### Computational search for a given substitution energy in sulfur-doped crystals

Among 11 sulfur-doped crystals, one with a substitution energy of 1.332 eV, within 0.200 eV, is sought. The substitution energy is calculated for one candidate at a time at the MACE-MPA-0 level with MACE. Below, the candidates are given with the distance to the site's neighbours known from earlier calculations.

```
candidate,crystal structure,defect,mean distance to neighbours (Å)
Zr4CN3,Cmmm,"S-doped, cell of 32 atoms",2.4845
Mg6SnPbO2,Fm-3m,"S-doped, cell of 30 atoms",2.4556
Ba2LaCu3O7,Pmmm,"S-doped, cell of 26 atoms",2.1424
GaSb,zinc blende,"S-doped, cell of 32 atoms",2.5315
Pd3PtTe4Se4,P3m1,"S-doped, cell of 36 atoms",2.4936
Al2GaN3,P3m1,"S-doped, cell of 48 atoms",2.2336
Nb2CN,Imm2,"S-doped, cell of 32 atoms",2.4005
Si3Ge3N8,R-3m,"S-doped, cell of 28 atoms",2.1787
Cu2GeSe3,Imm2,"S-doped, cell of 30 atoms",2.2784
HfTaNb2N4,P3m1,"S-doped, cell of 32 atoms",2.3737
Sc3Ga2InN6,P3m1,"S-doped, cell of 48 atoms",2.3939
```

The choice of candidates is guided by earlier results for sulfur-doped crystals, in which those with a larger distance to the site's neighbours mostly show a lower substitution energy. Calculation of the first candidate, S-doped Nb2CN, gives 1.074 eV. The result lies below the target, and the next candidate is therefore S-doped Sc3Ga2InN6, whose distance to the site's neighbours is smaller at 2.3939 Å. A value of 1.405 eV is obtained. The target of 1.332 eV is thus met by this crystal, and no further candidates were examined.